To find which of 9 crystals of space group Fddd reaches an effective electron mass of 0.341 mₑ (within 0.050 mₑ), candidates were run one by one with r2SCAN in VASP. Known values of the band gap, from earlier calculations, are as follows.

```
candidate  band gap (eV)
Rb2LiVS4            1.86
Ag2SO4              1.65
K2LiVS4             1.82
K2VAgS4             1.55
SiO2                6.40
SnO2                2.66
Cs2LiVS4            1.89
Na2SO4              6.02
K2AgSbS4            1.94
```

For crystals of space group Fddd, earlier results link a larger band gap to a smaller effective electron mass in most cases. The choice of candidates follows that trend.

A first calculation for Cs2LiVS4 returns 1.645 mₑ. The value is above target. A larger band gap should help, so SnO2 (band gap 2.66 eV) was run next and gives 0.375 mₑ. Since this crystal fits, the search stops after two runs.